The question here is at which share of Se replaced by S the formation energy of Cd5PbTeSe5 (Cm) reaches −0.487 eV/atom, within 0.002 eV/atom. We answer it with PBEsol calculations in VASP. The available settings are limited to 0, 40, 60, 80 and 100 %.

Our first try is at 40 %, which gives −0.471 eV/atom. Since the value is too high and one run shows no direction, we add a run at 0 %. It comes out at −0.463 eV/atom. The change took us further from the target, so the next setting is 80 %, on the opposite side. It yields −0.487 eV/atom. That is within the tolerance, so the search ends here.